This section determines the pressure at which Cd4Te3Se (R3m) has a minimum direct gap of 0.606 eV, to within 0.010 eV, using PBEsol calculations in SIESTA. I could run the calculations only at the following settings: 0, 2, 4 and 6 GPa.

My first calculation was made at 0 GPa and gave 0.383 eV. Since the first result, taken at the outermost setting, was too low, only one direction was left to explore. The next run used 2 GPa and returned 0.473 eV. Since the value moved toward the target but fell short, I went further, to 6 GPa, and obtained 0.605 eV. With this value inside the tolerance, I ended the search, having made three runs.